Goal: the strain along [11-20] under uniaxial stress at which the volume per atom of Bi2Te2S (R-3m) reaches 31.52 Å³, within 0.03 Å³. Calculations use r2SCAN+rVV10 in the unnamed plane-wave code. The choice is limited to -3, -2, -1 and 0 %. Runs at other settings are not possible.

At -2 %, the first calculation gives 31.60 Å³. Current value: too high. Since stretching a crystal usually gives it more volume, the search moves toward -3 %. The run at -3 % gives 31.47 Å³. The target 31.52 Å³ lies between the results for -3 % and -2 %. These two are neighbours among the available settings. Both results are outside the tolerance. The closest is -3 %, at 31.47 Å³. Linear interpolation puts the target at about -2.6 %.